# Finding the biaxial strain in the (10-10) plane that gives ZnHgSeS (P3m1) a wanted volume per atom

For ZnHgSeS (P3m1), the volume per atom is to be brought to 23.621 Å³, within 0.050 Å³, by choosing the biaxial strain in the (10-10) plane. Calculations with r2SCAN in GPAW at different settings settle the question. Calculations are available only at -4.5, -3, -1.5 and 0 %, so the answer has to be chosen from among these settings.

The search opens with a run at 0 %, which gives 24.321 Å³.

We know that stretching a crystal usually gives it more volume. With the value so far too high, this tells us to continue with -3 %, and that run yields 23.633 Å³. That is close enough to the target, and the search is complete after two runs.